Which of 13 crystals that contain palladium has a mean nearest-neighbour distance of 2.563 Å, within 0.020 Å? We calculate the mean nearest-neighbour distance for one candidate at a time with PET-OMAD-S in UPET.

The mean atomic mass is already known for each candidate and is listed below.

```
candidate   structure  mean atomic mass (u)
PdBi        NiAs type                157.70
Pd2SiGe        Pmn2_1                 78.39
TaPd           P4/nmm                143.69
PdB              Pnma                 58.62
CuPd2AsP         Pmm2                 76.46
PdTe        NiAs type                117.01
HfPdSi           Pnma                104.33
CuPd5As2P2       Fmm2                 80.74
PdTe2       CdI2 type                120.54
ZrPdSi           Pnma                 75.24
PdPt3SiGe3         Pm                117.20
AuPd2       CdI2 type                136.60
Mg2AgPdSb2      P-4m2                 84.40
```

For crystals that contain palladium, a higher mean atomic mass has mostly gone along with a larger mean nearest-neighbour distance in earlier results. That trend guides which candidate to try.

The search opens with CuPd5As2P2, and its mean nearest-neighbour distance is 2.368 Å. Since the result is below the target, the next candidate should have a higher mean atomic mass. We pick HfPdSi (104.33 u), which gives 2.549 Å. It therefore matches the target of 2.563 Å, and the search is complete.